The question is at which strain along [010] under uniaxial stress the uniaxial stress of CoNiRu2Si8 (Cm) reaches 3.1 GPa, within 0.3 GPa. I approached it with PBEsol calculations in GPAW. Please keep in mind that only -2, -1, +1 and +2 % can be computed. Intermediate settings are not accessible.

At +1 %, the calculation gives 1.6 GPa.

Because more stretching needs more tensile stress, and the current value is too low, the appropriate next step is +2 %. The run there gives 3.1 GPa.

The result is within the tolerance, which ends the search after two runs.